We want the strain along [001] under uniaxial stress at which ZrHfTa3NbC6 (Cm) has a density of 11.53 g/cm³, to within 0.01 g/cm³, and we find it with r2SCAN calculations in VASP. The possible settings are 0, +0.75, +1.5 and +2.25 %. Runs at other values are not an option.

We start at 0 % and get 11.62 g/cm³.

With the current value too high, we can use a simple physical fact. Stretching a crystal usually lowers its density. Following this, the search moves to +0.75 % and obtains 11.57 g/cm³.

The linear estimate from the last two runs is about +1.35 %. The nearest setting to that is +1.5 %, and the run there gives 11.52 g/cm³.

That is within the tolerance, so the search ends here after three runs.